## Solving for the strain along [11-20] under uniaxial stress at which MgCdTe2 (P3m1) reaches a target mean nearest-neighbour distance

At which strain along [11-20] under uniaxial stress does the mean nearest-neighbour distance of MgCdTe2 (P3m1) come to 2.7699 Å, within 0.0002 Å? We answer this with LDA calculations in VASP. The search is limited to the settings -3, -1.5, 0, +1.5 and +3 %.

At 0 %, the first run yields 2.7685 Å. The value so far is too low. We know that stretching a crystal usually moves its atoms apart. The next setting is therefore +1.5 %. It gives 2.7693 Å. A straight line through the last two runs reaches the target at about +2.6 %. The nearest available setting is +3 %. It gives 2.7698 Å. This is close enough. The search is complete after three runs.